In this example we want to find the biaxial strain in the (0001) plane at which the strain normal to the plane of Co6Cu (R-3m) comes to -0.58 %, within 0.10 %. We answer this with calculations using CHGNet 0.3.0 in the chgnet package. Only -2, -1, +1 and +2 % are available as settings for the runs, and any answer must be chosen from among them.

A first run at -1 % gives us 0.61 %. Because the current value is too high, we need to push it the other way. Here a basic physical fact helps: a crystal that is stretched in a plane usually gets thinner across it. Following it, we choose +1 % and obtain -0.55 %. We have found the setting we were looking for: +1 % gives -0.55 %, which meets the target of -0.58 % after two runs.